Target volume per atom for Ti3NbSi2Ge2 (Pmmm): search over pressure

This search targets a volume per atom of 14.081 Å³, within 0.080 Å³, for Ti3NbSi2Ge2 (Pmmm), varying the pressure. All runs use r2SCAN in VASP 6.6.1. Calculations are available only at the following settings: 0, 4, 8 and 16 GPa.

Run 1 is made at 8 GPa and gives 14.743 Å³.

It is known that pressure lowers the volume per atom. As the value was too high, the search moved to 16 GPa, and the result was 14.067 Å³. This meets the target within the tolerance. In total, two runs were needed.